For CdS (wurtzite), the aim is an energy above the undeformed crystal of 0.9 meV/atom, within 0.1 meV/atom. The question is what shear strain ε_xz gets there, and PBE calculations in the unnamed plane-wave code answer it. The calculations can only be run at a fixed set of settings: +0.33, +0.67, +1, +1.33, +1.67 and +2 %.

A first calculation is made at +1 %. It returns 0.5 meV/atom. It is well established that the energy rises as the crystal is deformed further. Given that the current value is too low, +1.67 % is the natural next choice, and it yields 1.4 meV/atom. The target lies between the results at +1 % and +1.67 %, so the next run is at +1.33 %, between the two. It gives 0.9 meV/atom. That meets the target within the tolerance, so no further runs are needed.